Matching a target density across crystals that contain tungsten

The goal is a density of 13.70 g/cm³, within 0.30 g/cm³, among 9 crystals that contain tungsten. We calculate candidates one by one with PET-OMat-S in UPET. We start from the mean atomic mass, already known for all candidates:

```
candidate            mean atomic mass (u)
HfWN2 (P-6)                         97.59
TiAl2Co2W (P-4m2)                   67.26
Al2W (antifluorite)                 79.27
HfCrWN3 (P3m1)                      76.06
NbWMo2Si2C2 (P3m1)                  68.60
V5W2N7 (P-6m2)                      51.46
WMo7N8 (C2/m)                       60.47
ZrWO5 (Pmm2)                        50.72
HfW5N6 (C2/m)                       98.48
```

Earlier results for crystals that contain tungsten suggest a rule of thumb. If the mean atomic mass is higher, the density is mostly higher as well, and this steers the search.

For HfCrWN3, the first candidate, we get 12.36 g/cm³.

We need a higher result, so we take Al2W, with a higher mean atomic mass of 79.27 u. The calculation gives 6.95 g/cm³.

Al2W moves the result away from the target, which shows the limits of the mean atomic mass as a guide. Since the value is too low, we try HfW5N6, which has a higher mean atomic mass (98.48 u). It gives 14.72 g/cm³.

Fitting a straight line to the last two results gives about 95.96 u for the mean atomic mass. The closest candidate left is HfWN2 (97.59 u), which yields 13.79 g/cm³.

This crystal matches the target of 13.70 g/cm³, and the search ends.